At which strain along [010] under uniaxial stress does the band gap of WMoO6 (Amm2) reach 3.80 eV, within 0.01 eV? I answer this question with calculations using PBE0@PBE in GPAW. I did not relax the structures with the method used for the properties but beforehand, with PBE. Calculations are available only at the following settings: -1.5, 0, +1.5 and +3 %.

The first run, at 0 %, gives 3.71 eV.

This is too low. Since one run does not tell me in which direction to move, I made a second run at +1.5 %, which gives 3.80 eV. This lies within the tolerance of the target, so I end the search here, after two runs.